# Which strain along [0001] under uniaxial stress gives Si (P6_3/mmc) the wanted minimum direct gap

This section looks for the strain along [0001] under uniaxial stress at which the minimum direct gap of Si (P6_3/mmc) is 1.824 eV, within 0.010 eV. All runs use G0W0@LDA in ABINIT. All calculations start from structures relaxed with r2SCAN. The accessible settings are limited to 0, +0.8, +1.6 and +2.4 %, and no intermediate values can be run.

The first run, at 0 %, gives 1.610 eV. Because the opening run used the extreme setting and fell short of the target, the remaining options all lie on one side of it. Next in line is +0.8 %, with a result of 1.685 eV. Drawing a straight line through the last two results points to about +2.28 %. At +2.4 %, the nearest setting available, the result is 1.824 eV. The search is complete, since this value is within the tolerance.